Our aim is a crystal with a density of 13.3 g/cm³, within 0.5 g/cm³, among 13 crystals that contain tungsten. We calculate candidates one after the other with optB86b-vdW in VASP 6.6.1.

The following table gives the known mean atomic mass for each candidate.

```
candidate,structure,mean atomic mass (u)
TiWSi4,F222,57.34
LiWO3,cubic perovskite,47.76
ZrW2N3,I4/mmm,83.49
Zr3Al2W3C4,P3m1,77.27
WSnS4,P-3m1,71.80
W2N3,P6_3/mmc,81.94
RbWN2F,P4/mmm,63.26
ZrTaW,Imma,152.00
WO3,P4/nmm,57.96
ReW,CsCl type,185.03
NbWSi4,P4/mmm,64.85
ZrVW,Imma,108.67
TaW3,Cu3Au type,183.12
```

The choice follows a trend from earlier results for crystals that contain tungsten: where the mean atomic mass is higher, the density is mostly higher.

Our first calculation, for Zr3Al2W3C4, yields a density of 9.4 g/cm³.

The result is too low, so we move to a crystal with a higher mean atomic mass: ZrVW, with 108.67 u. It gives 10.4 g/cm³.

The last value lies below the target, so the next candidate needs a higher mean atomic mass. We choose ZrTaW (152.00 u), which gives 13.2 g/cm³.

This crystal is the one the search looks for, so it ends here.